Selecting one of the crystals that contain selenium by its effective hole mass

Which of the 9 crystals that contain selenium has an effective hole mass within 0.020 mₑ of 0.210 mₑ? I calculated the candidates in turn with LDA, using GPAW 26.7.0 with local orbitals. The crystal structures had been relaxed with r2SCAN before these calculations.

Listed here is the band gap of each candidate, as obtained in earlier calculations.

```
candidate	band gap (eV)
MgCd5SeS5 (Cm)	1.005
Sn2SeO3 (R-3m)	1.526
MgZnSe2 (Cm)	1.703
Cd5HgSeS5 (Cm)	0.441
Al2Se2S (Cm)	1.242
Zn2AlAgSe4 (I-42m)	0.899
ZnCd5SeS5 (Cm)	0.800
Ga2Se2S (Cm)	0.338
BeCd5SeS5 (Cm)	0.969
```

As a guide, earlier results for crystals that contain selenium suggest that a larger band gap usually goes with a larger effective hole mass, and candidates are chosen on that basis.

The calculation for MgCd5SeS5, the first candidate, gives 0.345 mₑ. That is too high, so the next candidate should have a smaller band gap: Zn2AlAgSe4, at 0.899 eV. It gave 0.248 mₑ. A linear estimate from the last two results points to a band gap near 0.857 eV. The closest remaining candidate is ZnCd5SeS5, at 0.800 eV, which gives 0.280 mₑ. The result for ZnCd5SeS5 moved away from the target, against the rule of thumb, so the band gap is evidently not all that counts. Since the result is above the target, I chose a crystal with a smaller band gap, namely Cd5HgSeS5 (0.441 eV), which gave 0.198 mₑ. That matches the target of 0.210 mₑ, so this crystal is the one looked for.